We want the biaxial strain in the (010) plane at which the volume per atom of CdHg3O4 (Pm) comes to 15.321 Å³, give or take 0.030 Å³, and we are finding it with PET-MAD-S 1.6+D3(BJ) in UPET 0.3.1. For now, the set of settings we can run is limited to -2, -1, 0, +1 and +2 %.

The first run, at −1 %, gives 15.035 Å³. Our current value is too low, and stretching a crystal usually gives it more volume. That tells us which side to search, so the next setting was +1 %, giving 15.301 Å³. This is close enough to the target of 15.321 Å³, and we stop after two runs.